## Which biaxial strain in the (001) plane gives HfO2 (Pca2_1) the wanted strain normal to the plane

Runs with PBEsol in Quantum ESPRESSO were used to locate the biaxial strain in the (001) plane at which the strain normal to the plane of HfO2 (Pca2_1) equals 0.50 % to within 0.10 %. Only -1.5, -0.75, +0.75 and +1.5 % are available as settings for the runs.

At +1.5 %, the first calculation gives -0.90 %. So far the value is too low. The next setting follows from the fact that a crystal that is stretched in a plane usually gets thinner across it, which points to -0.75 %. Its result is 0.50 %. That result is within the tolerance of the target, which ends the search.